Here we search for the pressure that gives LiFeP (P4/nmm) a density of 3.92 g/cm³, within 0.02 g/cm³, using PBEsol in the unnamed code. Keep in mind that runs can be done at -2, -1, 0, 0.3, 0.7, 1.5, 3, 7.5 and 10 GPa and nowhere in between.

At 0 GPa, the first result is 4.02 g/cm³. So far the result is too high. We know that pressure raises the density, so we move to -2 GPa and get 3.92 g/cm³. That is close enough to 3.92 g/cm³, so we stop.